Among 8 crystals of space group C2/m, I want one whose band gap is 2.25 eV, within 0.10 eV. I run PBE+D4 in CP2K, one candidate after another. Before computing the values, I relaxed the structures with PBEsol.

Known mean atomic mass for all candidates:

```
candidate  mean atomic mass (u)
Ba2CaB2O6                 39.30
Na7LiO4                   19.32
LiAu7O4                  120.81
Ga2O3                     37.49
LiCu7O4                   42.98
LiAg7O4                   68.84
Rb2TeO3                   57.76
CsAg3S2                   86.77
```

Among crystals of space group C2/m, a higher mean atomic mass has mostly gone with a smaller band gap in earlier results. This guides my choice. I start with LiCu7O4. Its band gap comes out at 0.89 eV. Below target. The next choice is Ga2O3, with a lower mean atomic mass of 37.49 u, giving 2.24 eV. That is the crystal sought. I needed two runs to find it.